The biaxial strain in the (0001) plane required for the strain normal to the plane of CdCN2 (R-3m) to reach 0.30 %, within a tolerance of 0.06 %, is located by a series of rev-vdW-DF2 runs in CP2K. Only the settings -1, -0.5, +0.5 and +1 % were accessible to the calculations.

An initial run at +0.5 % yields -0.30 %.

The value obtained so far was too low. Since a crystal that is stretched in a plane usually gets thinner across it, the search was moved to -0.5 %, where 0.30 % was obtained. The target of 0.30 % is thus met within the tolerance, and no further runs were required.